Searching among crystals of space group P4/mmm that contain germanium for a given transverse speed of sound

Which of 14 crystals of space group P4/mmm that contain germanium has a transverse speed of sound of 3.365 km/s, within 0.070 km/s? To find out, the transverse speed of sound is calculated with PET-MAD-S 1.6 in UPET for one candidate at a time. Each candidate has a volume per atom known from earlier calculations. These values appear in the following table.

```
candidate   volume per atom (Å³)
TaWGe4                      15.5
CsGeI2Br                    39.2
Cs2GeSnI6                   45.1
HfPdGe2                     16.4
GeSnTeS                     26.5
Ge2SeS                      21.2
TaNbGe2                     17.8
LuIn2Ge                     21.9
Cs2GeSnBr6                  36.9
CsGeI2Cl                    37.6
Cs2GeSnCl6                  32.1
GeSnSeS                     23.7
HfGeN2                      11.6
CsGeI2F                     33.2
```

Among crystals of space group P4/mmm that contain germanium, a larger volume per atom has mostly gone together with a lower transverse speed of sound in earlier results, and the search makes use of this. A first calculation, for TaNbGe2, yields a transverse speed of sound of 2.326 km/s. Below the target as it is, this result calls for a crystal with a smaller volume per atom. The choice falls on HfGeN2, with 11.6 Å³, which gives 3.339 km/s. With this result inside the tolerance, the search among the crystals stops here.